## Which of the crystals that contain indium has the wanted bulk modulus

Which of 12 crystals that contain indium has a bulk modulus of 157 GPa, within 6 GPa? The bulk modulus is calculated for one candidate at a time, with PBEsol in the unnamed plane-wave code. The mean nearest-neighbour distance of every candidate is known from earlier calculations. Here they are.

```
candidate             mean nearest-neighbour distance (Å)
InAuPd2Sn2 (P-3m1)                                   2.79
RbIn (Fd-3m)                                         3.53
InBAsP (R3m)                                         2.14
AlGa4InAs2P4 (Cm)                                    2.39
Sr2MnInO5F (Pmmm)                                    2.08
Zn2GaIn3O8 (R-3m)                                    2.04
GaInCdTe4 (I-4)                                      2.69
Al3GaIn2N6 (P1)                                      1.94
LiIn2BiSeS (Imm2)                                    2.58
Ti2InCu (I4/mmm)                                     2.79
LiInSeS (I2_12_12_1)                                 2.46
Al2Ga2InN5 (Imm2)                                    1.95
```

A rule from earlier results applies to crystals that contain indium. Those with a larger mean nearest-neighbour distance mostly have a lower bulk modulus. So the mean nearest-neighbour distance guides the choice.

The first candidate is InBAsP. Its bulk modulus comes out at 83 GPa.

The value is below the target. Next is Al3GaIn2N6, with a smaller mean nearest-neighbour distance of 1.94 Å. It gives 176 GPa.

Draw a straight line through the last two results. It reaches the target near a mean nearest-neighbour distance of 1.98 Å. The closest remaining candidate is Al2Ga2InN5 (1.95 Å), which gives 181 GPa.

For Al2Ga2InN5, the value went the wrong way. So mean nearest-neighbour distance alone does not decide the result. We continue. As the value is above the target, Sr2MnInO5F is tried next, having a larger mean nearest-neighbour distance (2.08 Å). It yields 138 GPa.

Linear estimate: mean nearest-neighbour distance near 2.02 Å. Of the remaining crystals, Zn2GaIn3O8 is closest (2.04 Å). The calculation gives 155 GPa.

The result matches 157 GPa within the tolerance. The search among the crystals stops here.